A target maximum zone-centre phonon frequency without LO shift among crystals of three elements

The task is to find, among 9 crystals of three elements, a crystal with a maximum zone-centre phonon frequency without LO shift of 224.71 cm⁻¹, to within 20.00 cm⁻¹, calculating one candidate at a time with PET-OMAD-S in UPET.

Each candidate's mean atomic mass is already available, as listed here:

| candidate | structure | mean atomic mass (u) |
|---|---|---|
| CuSbS2 | Amm2 | 62.4 |
| In2Bi3Sb | P-6m2 | 163.1 |
| Li4SnO4 | I4/m | 23.4 |
| Li2HgSn | F-43m | 83.3 |
| GaAuO2 | P6_3/mmc | 74.7 |
| BaLiAs | P-6m2 | 73.1 |
| MgPdF6 | R-3 | 30.6 |
| AgW2O6 | Fm-3m | 63.5 |
| PdMoGe | P-62m | 91.7 |

So, going by earlier results for crystals of three elements, a higher mean atomic mass mostly means a lower maximum zone-centre phonon frequency without LO shift, and that is how the candidate is chosen.

Our first pick is AgW2O6. It comes out at 963.81 cm⁻¹. We're above the target, so we pick In2Bi3Sb, whose mean atomic mass of 163.1 u is higher. That gives 104.22 cm⁻¹. Since that is too low, PdMoGe, with a lower mean atomic mass of 91.7 u, is next. Result: 288.05 cm⁻¹. So here is where the search ends up. Going by the results so far and the rule we used to steer it, the crystal we want should have its mean atomic mass somewhere between 91.7 u and 163.1 u, but none of the untried candidates falls in that window. After three runs, the closest we got was the value of PdMoGe, at 288.05 cm⁻¹.